I looked among 14 crystals of space group C2 for a transverse speed of sound of 2.55 km/s, within 0.10 km/s. The transverse speed of sound was calculated for one candidate after another, with SevenNet-l3i5 in SevenNet 0.13.0.

Earlier calculations give the volume per atom of all candidates, as listed below.

```
candidate    volume per atom (Å³)
AlGa3Ag4Se8                25.747
Ti2GeO6                    18.438
SiSn3O8                    13.387
LaScSi2O7                  13.081
Si3Ge2SnN8                 11.324
Al2Ga2InSb5                31.166
TiNbSi3Ge                  14.887
Zn2Ge2AsP3                 21.229
Sc2TaNbO8                  11.402
In4SeS5                    23.535
ScGaSi2O7                  11.171
Sb2AsPO10                  13.451
Si2Te3S                    32.764
Ga3In2N5                   13.377
```

For crystals of space group C2, earlier results indicate that a larger volume per atom mostly goes with a smaller value of transverse speed of sound, and I chose the candidates with this in mind. I started with Si3Ge2SnN8, which gives 4.45 km/s. Too high, so I looked for a larger volume per atom and took AlGa3Ag4Se8 (25.747 Å³). The result is 1.72 km/s. The linear estimate from the last two results is a volume per atom of about 21.362 Å³. Among the remaining crystals, Zn2Ge2AsP3 with 21.229 Å³ is nearest, and its result is 2.55 km/s. I therefore take this crystal as the answer to the search, after three runs in total.